## Choosing the biaxial strain in the (001) plane that gives W2MoSi3Ge3 (Cm) a target in-plane stress

In this exercise we ask at which biaxial strain in the (001) plane the in-plane stress of W2MoSi3Ge3 (Cm) reaches −4.08 GPa, within 0.60 GPa. We answer it with SevenNet-l3i5 calculations in SevenNet. For this exercise, a calculation can be done at -1.5, -0.75, +0.75 and +1.5 %, but not in between or beyond these values.

At +0.75 %, the first calculation gives 2.55 GPa. The current value is too high, and more stretching needs more tensile stress. Both together point to −1.5 % as the next setting. Running it gives −5.74 GPa. From the last two results, a straight line suggests about −1.05 %. So we try −0.75 %, the nearest available setting. The result is −2.78 GPa. Neither −1.5 % nor −0.75 % gives a result within the tolerance, although the target of −4.08 GPa lies between them and they are neighbouring settings. The nearer one is −0.75 %, at −2.78 GPa. If we join the two results with a straight line, the target is reached at about −1.08 %.